The task is to set the biaxial strain in the (001) plane so that the maximum atomic spin moment of LaMnCo (Imma) is 2.752 μB, give or take 0.009 μB. We use PBE calculations in GPAW 26.7.0. Only the following settings are possible for the runs: -3, -1.5, 0, +1.5 and +3 %.

At +3 %, the first run gives 2.832 μB.

The search started at one end of the range, and the result was too high. That leaves only the settings on one side. I chose +1.5 % for the next run. The result was 2.768 μB.

The result moved toward the target but fell short. We take a further step, to 0 %, and get 2.724 μB.

0 % and +1.5 % are neighbouring settings. Their results enclose the target of 2.752 μB. Still, both miss the tolerance. The nearer result is for +1.5 %, at 2.768 μB. A straight line between them meets the target at about +1.0 %.